**Searching single layers for a wanted electron affinity**

Which of 11 single layers has an electron affinity of 4.531 eV, within 0.090 eV? We calculate the electron affinity with PBE0@PBE in GPAW 26.7.0, one candidate at a time. PBE provides the relaxed crystal structures that these calculations start from.

For each candidate, the band gap is already known from earlier calculations:

\begin{tabular}{lr}
\hline
candidate & band gap (eV) \\
\hline
Ge2AsP & 2.765 \\
BiSb3Te6 & 1.692 \\
GaTeCl & 3.775 \\
Bi4TeS5 & 2.196 \\
BiSb5Te9 & 1.582 \\
MgSnO2 & 3.705 \\
ZnO & 3.186 \\
MgPbO2 & 4.011 \\
MoS2 & 2.833 \\
Sb2Se3 & 1.528 \\
Hf2Se3S & 2.120 \\
\hline
\end{tabular}

The choice follows a trend from earlier results for single layers: those with a larger band gap mostly have a smaller electron affinity.

1. We begin with GaTeCl and obtain 3.749 eV.
2. This is too low, so the next candidate has a smaller band gap: ZnO, with 3.186 eV. It gives 2.969 eV.
3. ZnO does not follow the rule of thumb: its result lies further from the target, so more than the band gap matters. Since the value is too low, we choose BiSb3Te6, with a smaller band gap of 1.692 eV. The calculation gives 3.977 eV.
4. The value falls short, so the search moves to a smaller band gap. Sb2Se3, at 1.528 eV, returns 4.530 eV.

With this result, the search has found the crystal it needs.